The question is which biaxial strain in the (001) plane brings the volume per atom of Ti3VB4 (Pm) to 10.557 Å³, within 0.020 Å³. It is answered by PBE calculations carried out with VASP. Runs are available at 0, +1, +2 and +3 % and at no intermediate or further settings.

The run at 0 % is the first and gives 10.246 Å³. The result so far is too low. Since stretching a crystal usually gives it more volume, the next run used +2 %, which gave 10.561 Å³. This meets the target within the tolerance. The search stops here, with two runs made in total.